Which of these 13 crystals that contain oxygen has an electronic permittivity of 4.00, to within 0.09? We find out by calculating candidates one after another with r2SCAN+D3(BJ) in the unnamed code. For each candidate, the band gap from earlier calculations is listed below.

\begin{tabular}{lrr}
\hline
candidate & structure & band gap (eV) \\
\hline
CaMgC2O6 & R-3 & 5.9 \\
ZrSnO4 & I4\_1/a & 4.0 \\
La2O3 & P-3m1 & 4.2 \\
SnO2 & P4\_2/nmc & 1.8 \\
GeO2 & rutile & 2.6 \\
Sr2SiO4 & I4/mmm & 4.7 \\
CaCdC2O6 & R-3 & 4.3 \\
Ta2O5 & Pmmn & 2.9 \\
InGaZnO4 & R3m & 1.8 \\
MgO & rock salt & 5.8 \\
ZrO2 & P4\_2/nmc & 4.6 \\
Ca2SiO4 & I4/mmm & 4.9 \\
TiO2 & I4\_1/amd & 2.5 \\
\hline
\end{tabular}

Earlier results for crystals that contain oxygen show that a larger band gap mostly goes with a lower electronic permittivity. We use that to guide the choice.

We start with MgO. Its electronic permittivity is 2.99. Too low. Next is CaCdC2O6, whose band gap is smaller at 4.3 eV, and it gives 2.88. Against the rule of thumb, CaCdC2O6 ends up further from the target. Band gap is only part of the picture, so the search goes on. Since the value is too low, we try GeO2, which has a smaller band gap of 2.6 eV. Result: 3.98. That matches the target of 4.00, and the search ends with this crystal.